## Search over pressure for a wanted Fermi velocity of CoMo2 (fluorite)

At which pressure does the Fermi velocity of CoMo2 (fluorite) reach 3.42 ×10⁵ m/s within 0.01 ×10⁵ m/s? Determined by calculations with PBEsol in VASP. Calculations can be run at 0, 4, 8 and 16 GPa and at no other settings.

Run 1 at 0 GPa: 3.35 ×10⁵ m/s. 8 GPa is tried next, as the first run, made at the outermost setting, came out too low and left settings on one side only. Result: 3.50 ×10⁵ m/s. By a straight line through the last two runs, the target lies at about 3.7 GPa. Run at 4 GPa, the nearest available: 3.42 ×10⁵ m/s. That matches 3.42 ×10⁵ m/s within tolerance, and the search stops here, after three runs.